I ask which of 10 point defects in crystals that contain nitrogen has a change in volume per atom of 3.653 %, within 0.200 %, and calculate the change in volume per atom for one candidate at a time with PET-MAD-S 1.6 in UPET. For each candidate, the table gives its distance to the site's neighbours from earlier calculations.

| candidate | crystal structure | defect | mean distance to neighbours (Å) |
|---|---|---|---|
| Hf2Ta2CN3 | P-6m2 | Mo-doped, cell of 32 atoms | 2.2855 |
| Ti12AlIn3N4 | Im-3m | 25% C | 2.0886 |
| NbN | NiAs type | Ta-doped, cell of 36 atoms | 2.1953 |
| Zr2Ti3N5 | R-3m | Ta-doped, cell of 40 atoms | 2.2135 |
| VWN2 | P-6m2 | 25% O | 2.3341 |
| ZrHfN | Pmn2_1 | Ta-doped, cell of 24 atoms | 2.1959 |
| TaWN2 | Pmm2 | 8.33% O | 2.2329 |
| YAl4GaN6 | Cm | Si-doped, cell of 24 atoms | 1.8324 |
| ZrHf3N4 | Imm2 | 16.7% Pb | 2.4865 |
| Ti2MoCN2 | P-6m2 | O-doped, cell of 24 atoms | 2.2094 |

The choice is guided by a trend seen earlier for point defects in crystals that contain nitrogen. Where the distance to the site's neighbours is larger, the change in volume per atom is mostly larger as well.

The first candidate is Ti12AlIn3N4 with 25% C, and its change in volume per atom comes out as 0.716 %. Too low. I therefore pick Mo-doped Hf2Ta2CN3, whose distance to the site's neighbours is larger at 2.2855 Å, and obtain -0.821 %. The result for Mo-doped Hf2Ta2CN3 moved away from the target, against the rule of thumb, so distance to the site's neighbours is not all that counts. I continue the search. Since the result lies below the target, I choose a candidate with a larger distance to the site's neighbours. It is ZrHf3N4 with 16.7% Pb (2.4865 Å), and the result is 5.464 %. Too high. I therefore pick VWN2 with 25% O, whose distance to the site's neighbours is smaller at 2.3341 Å, and obtain 3.743 %. This crystal fits 3.653 %, and it ends the search after four runs.